## In-plane stress of Cd3Hg2Te3S2 (Cm) as a function of biaxial strain in the (001) plane

The aim was to find the biaxial strain in the (001) plane for which the in-plane stress of Cd3Hg2Te3S2 (Cm) equals -1.614 GPa within 0.100 GPa. All runs used LDA in the unnamed code. Calculations are available only at the following settings: -3, -1.5, +1.5 and +3 %.

An initial calculation at +1.5 % yields 0.708 GPa.

Because more stretching needs more tensile stress, a value that is too high indicates on which side the target lies. The next run was therefore made at -3 % and yielded -1.601 GPa. With the target of -1.614 GPa reproduced within the tolerance, the search is complete.